# Effect of pressure on the mean nearest-neighbour distance of GaIn4Sb4As (R-3m)

Calculations with PBEsol in VASP were run to find the pressure that brings the mean nearest-neighbour distance of GaIn4Sb4As (R-3m) to 2.8724 Å, within 0.0010 Å. At present, runs can be set up at 0, 0.5, 1 and 2 GPa only.

A first run at 0 GPa results in 2.8995 Å.
It is known that pressure usually brings the atoms closer together. As the current value is too high, the next setting is 0.5 GPa, and it gives 2.8926 Å.
From a linear estimate through the last two runs, the target lies at about 1.96 GPa. The closest setting, 2 GPa, gives 2.8719 Å.
That is close enough to 2.8724 Å, so the search stops after three runs.